### Finding the pressure that gives TiPt3Si4 (Pm) a chosen mean nearest-neighbour distance

Using PET-OMAD-S in UPET, we look for the pressure at which TiPt3Si4 (Pm) reaches a mean nearest-neighbour distance of 2.4461 Å, allowing a deviation of 0.0009 Å. The calculations can only be run at the following settings: 0, 1.5, 3, 4.5 and 6 GPa.

We start at 0 GPa and obtain 2.4558 Å. Our current result is too high. We know from physics that pressure usually brings the atoms closer together. This points to 1.5 GPa as the next setting, and the calculation gives 2.4511 Å.

Drawing a straight line through the last two results, we expect the target near 3.1 GPa. We run the closest available setting, 3 GPa, and obtain 2.4465 Å. This agrees with the target within the tolerance, which concludes the search.